For TaTeS (single layer), the biaxial strain in its plane is sought at which the film height comes to 3.208 Å (within 0.006 Å). The runs use PBE in VASP. The accessible settings are limited to 0, +1, +2 and +4 %.

At 0 % the first run gives 3.337 Å. An extreme setting was tried first, and its value is too high. The search therefore moves to the remaining side, starting with +2 %, which yields 3.272 Å. A linear estimate from the last two runs gives about +4.0 %. The next run uses the nearest setting, +4 %, and gives 3.208 Å. This matches the target of 3.208 Å within the tolerance, so the search ends after three runs.

The table lists every run, in order of execution.

```
strain (%),height (Å)
0,3.337
2,3.272
4,3.208
```